# Selecting from crystals of space group R-3 by mean nearest-neighbour distance

Which of 12 crystals of space group R-3 has a mean nearest-neighbour distance of 2.7184 Å, within 0.0300 Å? The mean nearest-neighbour distance is calculated for one candidate at a time with PBEsol in the unnamed code.

The mean atomic mass of each candidate is already known and is listed below.

| candidate | mean atomic mass (u) |
|---|---|
| TiZnO3 | 32.25 |
| CuAg3Au2Sn6 | 124.45 |
| La2CdSiO6 | 51.43 |
| ZrZnO3 | 40.92 |
| La2TiPbO6 | 62.89 |
| TiMnF6 | 27.10 |
| Ba3Au2 | 161.19 |
| HfCdO3 | 67.78 |
| RbBiF6 | 51.05 |
| HfZnO3 | 58.37 |
| Mg3SeO6 | 24.79 |
| CuMoF6 | 34.19 |

For crystals of space group R-3, previous results indicate that the mean nearest-neighbour distance is mostly larger where the mean atomic mass is higher. The choice of candidates is guided accordingly.

The first candidate is ZrZnO3, with a mean nearest-neighbour distance of 2.0347 Å. The result is too low, so a crystal with a higher mean atomic mass is taken next: CuAg3Au2Sn6, with a mean atomic mass of 124.45 u. It gives 2.7192 Å. Since the value is sufficiently close to the target of 2.7184 Å, this is the crystal that was being looked for. The search required two runs.